At which pressure does the density of ZnSiN2 (P-6m2) equal 4.58 g/cm³, within 0.02 g/cm³? The question is answered by PBE+D3(BJ) calculations in CP2K. No settings other than 0, 3, 6 and 12 GPa are accessible to calculation.

The search begins at 0 GPa, where the result is 4.36 g/cm³. At this stage the result was too low. It is known that pressure raises the density. Accordingly, the search moved to 6 GPa, where the calculated value was 4.59 g/cm³.

This satisfies the tolerance. In total the search comprised two runs. By interpolation between the calculated points, the setting for exactly 4.58 g/cm³ is about 5.74 GPa.